The task is to find, among 10 films with (100) faces that contain sulfur, a crystal with an electron affinity of 3.93 eV, to within 0.10 eV. Each candidate is calculated separately with LDA in CP2K. Known values of the band gap from earlier calculations are given for all candidates in the table below.

| candidate | crystal structure | film | band gap (eV) |
|---|---|---|---|
| Sc2GeS4(100) | I-4m2 | 5.2 Å | 0.86 |
| SnPb2S3(100) | Immm | 8.3 Å | 0.87 |
| Sn2SeS(100) | Pmn2_1 | 6.2 Å | 0.69 |
| Bi2SO2(100) | I4/mmm | 7.6 Å | 1.40 |
| Zn5TeS4(100) | I-4m2 | 7.7 Å | 1.45 |
| ZnCd4Se2S3(100) | Imm2 | 4.1 Å | 2.15 |
| HgSO4(100) | Pmn2_1 | 16.4 Å | 1.39 |
| CaSO4(100) | Cmcm | 7.0 Å | 5.73 |
| GaInSeS(100) | Pmn2_1 | 5.8 Å | 0.60 |
| Si3S2O4(100) | – | 8 Å, S at the surface | 4.73 |

Within films with (100) faces that contain sulfur, earlier results show that the electron affinity is mostly smaller when the band gap is larger. Candidates are chosen with this in mind.

The first candidate is CaSO4(100). Its electron affinity comes out as 2.05 eV.

Since the value is below the target, the next choice is ZnCd4Se2S3(100), whose band gap is smaller at 2.15 eV. The result is 3.88 eV.

This is the crystal the search was looking for.